I want the pressure at which AgGaS2 (I-42d) has a lattice parameter c of 10.2063 Å, to within 0.0100 Å. The runs are LDA calculations in SIESTA. I can only run the calculations at 0, 1, 2 and 4 GPa.

Run 1, at 0 GPa, gives 10.4466 Å. The last result is too high, and pressure usually shortens the lattice parameters. I therefore chose 1 GPa as the next setting. Result: 10.3836 Å. Taking the last two points as a straight line puts the target at roughly 3.8 GPa, so I go to 4 GPa, the nearest setting. It gives 10.2013 Å. Close enough to 10.2063 Å. I stop the search after three runs.

All runs described above are listed below in the order I made them.

\begin{tabular}{lr}
\hline
pressure (GPa) & c (Å) \\
\hline
0 & 10.4466 \\
1 & 10.3836 \\
4 & 10.2013 \\
\hline
\end{tabular}